To find a band gap of 1.43 eV, within 0.07 eV, among 16 crystals that contain selenium, we evaluate the candidates one at a time with r2SCAN in GPAW 26.7.0.

Previous calculations fix the volume per atom of every candidate. The table below gathers these results.

| candidate | structure | volume per atom (Å³) |
|---|---|---|
| HgCdSe2 | P3m1 | 29.290 |
| PbSe2 | rutile | 30.861 |
| Ga2AgAsSeS | C222_1 | 23.181 |
| Al2CuAsSe2 | I-4m2 | 22.124 |
| CoSe2 | Pa-3 | 16.334 |
| AlAgSe2 | R3m | 25.171 |
| Cd4TeSeS2 | Cm | 28.385 |
| K2Se | antifluorite | 37.363 |
| MgHg2Se2S | P3m1 | 21.979 |
| ZrHfSe4 | I-4m2 | 26.779 |
| NaTiCu3Se4 | P-43m | 22.471 |
| NaPSe2 | C2/m | 26.665 |
| Ag2Se | Pn-3m | 30.099 |
| MgZnSeS | P4/mmm | 18.314 |
| Zr4SeC2S | P-3m1 | 15.950 |
| LiAsSe2 | C2/m | 22.521 |

Earlier results for crystals that contain selenium show that those with a larger volume per atom mostly have a larger band gap, and this guides the choice of the next candidate. For the first candidate, AlAgSe2, the calculation gives 0.00 eV. Since the value is too low, the search moves to K2Se, whose volume per atom is larger at 37.363 Å³. Its result is 2.57 eV. The linear estimate from the two latest results points to a volume per atom near 31.955 Å³. The closest remaining candidate is PbSe2, at 30.861 Å³, which yields 0.00 eV. This search ends without success. Judging by the guiding rule and the results to date, the wanted crystal should show a volume per atom from 30.861 Å³ to 37.363 Å³. The candidates not yet tried all lie outside that interval. The closest value comes from K2Se: 2.57 eV.